Which biaxial strain in the (0001) plane gives MgZnSe2 (P3m1) a band gap of 1.39 eV, to within 0.01 eV? Runs with PBEsol in Quantum ESPRESSO settle the question. All calculations use geometries relaxed beforehand with PBE. Only the settings 0, +0.8, +1.6 and +2.4 % are available for runs.

The search begins at 0 %, which gives 1.43 eV. The first value is too high, and the setting behind it already lies at the edge of the range. The remaining candidates all lie on one side, and +1.6 % comes next. It yields 1.29 eV.

The last two runs, joined by a straight line, suggest about +0.46 %. The closest available choice is +0.8 %, and it yields 1.39 eV. With this result the search is complete.